For CuAg4PdSn2 (Pm), the aim is a volume per atom of 17.164 Å³ within 0.030 Å³, reached by varying the biaxial strain in the (001) plane. The runs use PBEsol in the unnamed code. Calculations are available only at the settings -1.5, -0.75, 0, +0.75 and +1.5 %.

Starting at 0 %, the calculation returns 16.979 Å³. The value obtained so far is too low. Since stretching a crystal usually gives it more volume, the next run uses +1.5 %, which gives 17.215 Å³. As 0 % and +1.5 % give results on either side of the target, the next setting is +0.75 %. It yields 17.089 Å³. No setting in the available range achieves the target of 17.164 Å³ within the tolerance. The results for +0.75 % and +1.5 %, which are neighbours, lie on either side of it. The nearer of the two is +1.5 %, at 17.215 Å³, and a straight line through both results crosses the target at approximately +1.20 %.